The aim is to find the biaxial strain in the (100) plane at which the minimum direct gap of AlGa2N3 (Cm) reaches 2.451 eV, within 0.006 eV. This is determined by a series of PBE calculations in VASP. Within this study, a crystal can be evaluated at -4.5, -3, -1.5 and 0 % only.

A first calculation is made at 0 % and returns 2.384 eV.
The first run used the extreme setting, and the value it gave is too low. Only settings on one side of the range remain, so -1.5 % is tried next. It gives 2.455 eV.
With this result inside the tolerance, the search is complete after two runs.
An interpolation between runs places the exact value of 2.451 eV at approximately -1.42 %.